At which biaxial strain in the (001) plane does the strain normal to the plane of Si11Ge5 (Pm) come to -0.31 %, within 0.04 %? This is determined here with PBEsol calculations carried out in GPAW 26.7.0. Runs can be carried out only at -1, -0.5, +0.5 and +1 %, so the answer has to be found among these settings.

At -1 %, the first run gives a value of 0.44 %. So far the value is too high. Since a crystal that is stretched in a plane usually gets thinner across it, the next setting should lie on the side that corrects this, and -0.5 % was chosen. It gave 0.22 %. A linear estimate from the last two points puts the target at roughly +0.70 %. The next run is therefore made at +0.5 %, the nearest available setting, and gives -0.22 %. The change was in the right direction, though too small, and the setting is therefore taken further, to +1 %. The result is -0.43 %. No available setting meets the target. The neighbouring settings +0.5 % and +1 % give results on either side of -0.31 %, but both lie outside the tolerance. Of the two, +0.5 % comes closer, with -0.22 %, and a linear interpolation between them places the target at about +0.71 %.